TiAl3 (I4/mmm): setting the mean nearest-neighbour distance by changing the strain along [110] under uniaxial stress

At which strain along [110] under uniaxial stress does the mean nearest-neighbour distance of TiAl3 (I4/mmm) reach 2.701 Å, within 0.004 Å? Calculations with PET-OMat-S in UPET answer this. Only the values -2.4, -1.6, -0.8 and 0 % can be sampled in the calculations.

The first run, at 0 %, gives 2.715 Å.

The value so far is too high. We know that stretching a crystal usually moves its atoms apart. The next run therefore used -0.8 %. It gave 2.693 Å.

The search stops here with no result within the tolerance. The neighbouring settings -0.8 % and 0 % bracket the target of 2.701 Å. The closer one is -0.8 %, at 2.693 Å. A linear estimate between them puts the target at about -0.51 %.